Pressure needed for a target minimum direct gap in BaTiO3 (P4mm)

Target: minimum direct gap of BaTiO3 (P4mm) at 2.576 eV ± 0.009 eV. Variable: pressure. Method MS2, program VASP. Structures relaxed beforehand with PBE. Runs are available only at 0, 2.5, 5 and 7.5 GPa.

Start at 0 GPa. Result: 2.704 eV.

Result of the first run is above the target. That run already sat at the limit of the range, so the search can only move one way. 5 GPa gives 2.577 eV.

That meets the tolerance. No further runs needed.